Selecting from crystals that contain lead by volume per atom

Target: a volume per atom of 27.56 Å³, within 0.70 Å³, among 14 crystals that contain lead. Candidates are run one by one with MS2 in VASP.

The table gives the known mean atomic mass for every candidate.

| candidate | mean atomic mass (u) |
|---|---|
| Hf2SiPbO8 (P2) | 60 |
| MgPbSe2 (P6_3mc) | 97 |
| BaPbO3 (cubic perovskite) | 79 |
| FePb (P2_13) | 132 |
| PbF2 (fluorite) | 82 |
| Si3Ge6SnPb2 (P31m) | 88 |
| SnPb (I-4m2) | 163 |
| SnPbO3 (P4mm) | 75 |
| Ba2ZrPbO6 (I4/m) | 67 |
| SnPbF4 (P4/mmm) | 67 |
| TaRuPb2O6 (P4/mmm) | 79 |
| Mg2HgPbSe4 (P3m1) | 97 |
| SnPb3 (I-42d) | 185 |
| TiNbPb2O6 (Pmm2) | 65 |

Earlier results show a pattern for crystals that contain lead. Those with a higher mean atomic mass mostly also have a larger volume per atom, which guides the next pick.

1. The first candidate is TiNbPb2O6. Its volume per atom comes out at 12.93 Å³.
2. To bring the value up, SnPb follows, whose mean atomic mass of 163 u is higher. Result: 28.86 Å³.
3. The result exceeds the target, so the search moves to a lower mean atomic mass: FePb (132 u) yields 18.69 Å³.

Outcome: no match. The results and the search rule set a window for mean atomic mass from 132 u to 163 u. No untried candidate lies in the window. The closest result was 28.86 Å³, for SnPb.